Which of these 12 crystals that contain yttrium has a minimum direct gap of 0.59 eV, to within 0.10 eV? We work through them one at a time with r2SCAN in GPAW 26.7.0.

Earlier calculations give the formation energy for each candidate, as listed below.

| candidate | formation energy (eV/atom) |
|---|---|
| LaLuY2O6 (Pm) | -3.7628 |
| YSc2AlO6 (R32) | -3.4755 |
| Y3ScIn2N6 (Pmmm) | -1.2786 |
| Y2ZnP2Br2 (R3m) | -1.3799 |
| Y2CdS4 (spinel) | -1.9934 |
| YGa7P8 (P3m1) | -0.5473 |
| Y2TaNbO8 (C2) | -3.5344 |
| Y4HfGe3O14 (R-3m) | -3.1089 |
| YAgTe2 (P-42_1m) | -1.1065 |
| CaY2Se4 (spinel) | -2.1947 |
| YH2Cl (P6/mmm) | -1.2848 |
| Na3YCl6 (P2_1/c) | -2.3186 |

To pick candidates we lean on earlier results for crystals that contain yttrium: those with a higher formation energy mostly have a smaller minimum direct gap.

The first candidate is Y2CdS4. Its minimum direct gap comes out as 1.58 eV. To bring the value down we choose a higher formation energy: Y2ZnP2Br2 has -1.3799 eV/atom and gives 0.55 eV. The result lies within the tolerance, so this crystal is the one we wanted.